### Finding the share of Zn replaced by Hg that gives ZnS (zinc blende) a chosen maximum zone-centre vibration frequency

The question is which share of Zn replaced by Hg brings the maximum zone-centre vibration frequency of ZnS (zinc blende) to 321.3 cm⁻¹, within 3.0 cm⁻¹. Calculations with PBEsol in VASP 6.6.1 answer it. The available settings are 0, 25, 50, 75 and 100 %. No others can be run.

At 100 %, the first result is 271.1 cm⁻¹. The first setting lay at the edge of the range. The resulting value was too low. The search could only continue in one direction. It continued with 75 %. The value there is 291.2 cm⁻¹. The value improved but still misses the target. The search moves on to 50 % and gets 299.0 cm⁻¹. The direction was right, the step too short. So the search continues to 25 %. The result is 315.0 cm⁻¹. The result moved toward the target but did not reach it. A further step, to 0 %, gives 323.3 cm⁻¹. This meets the target of 321.3 cm⁻¹ within the tolerance. The search stops after five runs.